Finding the biaxial strain in the (0001) plane at which GaAs (wurtzite) reaches a target volume per atom

For GaAs (wurtzite), the biaxial strain in the (0001) plane is varied until the volume per atom comes to 21.87 Å³, within 0.05 Å³. The calculations use Tersoff in LAMMPS. Calculations are limited to -2.4, -1.2, 0 and +1.2 %.

A first calculation at 0 % yields 22.58 Å³. The search moves to −2.4 %, because the value is too high and stretching a crystal usually gives it more volume. At −2.4 % the result is 21.90 Å³. That meets the target of 21.87 Å³. Search complete.